Which share of As replaced by P brings the volume per atom of B2SbAs (P-4m2) to 16.0 Å³, within 0.1 Å³? MACE-MPA-0 calculations in MACE 0.3.16 are made at several settings to find out. The available settings are limited to 0, 25, 50, 75 and 100 %.

The search starts at 100 %, which gives 14.9 Å³. The starting setting lay at the limit of the range, and its value was below the target. All remaining candidates lay on one side of it. 75 % was tried next and gave 15.2 Å³. A straight line through the last two runs reaches the target at about 8 %. The nearest available setting, 0 %, gives 16.0 Å³. The value is close enough to the target, so no further run is needed. The search took three runs.